At which biaxial strain in the (001) plane does the density of Mg2C3 (Pnnm) come to 2.304 g/cm³, within 0.005 g/cm³? Calculations with r2SCAN in VASP are used to answer this. Runs can be performed at -2, -1, 0, +1 and +2 %, and at no other setting.

A first calculation at +2 % gives 2.197 g/cm³.
It is known that stretching a crystal usually lowers its density. As the value was too low, the search moved to +1 %, and the result was 2.226 g/cm³.
A linear estimate based on the last two runs points to about -1.7 %, and the nearest available setting, -2 %, yields 2.304 g/cm³.
This meets the target within the tolerance. In total, three runs were needed.